Sought: the strain along [001] under uniaxial stress that gives CuO (P4_2/mmc) a Fermi velocity of 2.96 ×10⁵ m/s ± 0.01 ×10⁵ m/s. Method: PBE. Program: VASP 6.6.1. Calculations are available only at -1.2, 0, +1.2 and +2.4 %.

Starting at 0 %, the value obtained is 3.00 ×10⁵ m/s.

The value exceeds the target. One run does not show which way to go, so the next is at +1.2 %, giving 2.96 ×10⁵ m/s.

This is within the tolerance of the target, and the search ends.